### Target effective hole mass of MgZn3O4 (Cm): determination of the required biaxial strain in the (001) plane

At which biaxial strain in the (001) plane does the effective hole mass of MgZn3O4 (Cm) come to 0.60 mₑ, within 0.01 mₑ? This is answered by PBE calculations carried out in GPAW 26.7.0. Results can be obtained at 0, +1.5, +3 and +4.5 % and at no intermediate or additional settings.

The first run, at 0 %, gives 0.67 mₑ. The opening run at the outermost setting gave too high a value. The search was accordingly continued on the only side left, with +1.5 %, for which 0.63 mₑ was obtained. Linear estimation from the last two runs gives about +2.6 %. The run is made at +3 %, the closest available, with the result 0.60 mₑ. This is within the tolerance, and the search ends.